Which of 10 films with (311) faces has a surface energy of 1.8 J/m², within 0.1 J/m²? The surface energy is calculated for one candidate at a time with PET-OMAD-S in UPET 0.3.1.

The mean nearest-neighbour distance of each candidate is known from earlier calculations and is listed below.

```
candidate   crystal structure    film  mean nearest-neighbour distance (Å)
SrB6(311)               Pm-3m   5.0 Å                                1.835
Sr(311)                   bcc   8.0 Å                                3.940
W(311)                    bcc  13.9 Å                                2.641
In(311)                   fcc   9.7 Å                                3.148
Nb(311)                   bcc   5.5 Å                                2.690
Al(311)                   fcc  10.9 Å                                2.778
Al2Pt(311)       antifluorite  10.7 Å                                2.484
Pd(311)                   fcc  10.5 Å                                2.669
Ru(311)                   fcc  13.5 Å                                2.586
LiCd(311)               Fd-3m   7.8 Å                                2.741
```

Earlier results for films with (311) faces show that those with a larger mean nearest-neighbour distance mostly have a lower surface energy. This relation guides the choice of the next candidate.

Calculation begins with LiCd(311), which gives 0.8 J/m².

The result is too low, so a crystal with a smaller mean nearest-neighbour distance is taken next: Al2Pt(311), with a mean nearest-neighbour distance of 2.484 Å. It gives 1.8 J/m².

This crystal therefore meets the requirement, and the search concludes after two runs.